Control of minimum direct gap in ZnGa2Se4 (Ama2) by biaxial strain in the (001) plane

Problem: determine the biaxial strain in the (001) plane that gives ZnGa2Se4 (Ama2) a minimum direct gap of 1.66 eV ± 0.01 eV. Method: HSE06@PBE, as run in GPAW 26.7.0. The crystal structures were relaxed beforehand with PBEsol. The admissible settings are -1, -0.5, 0, +0.5 and +1 %, and no values between them are computed.

We begin at 0 %, which yields 1.74 eV. The result exceeds the target, but from one run alone the direction of change is unknown. A second run at −1 % gives 1.76 eV.

The value moved away from the target, so the direction is reversed. At +1 % the result is 1.67 eV. This agrees with the target of 1.66 eV to within the tolerance, which ends the search after three runs.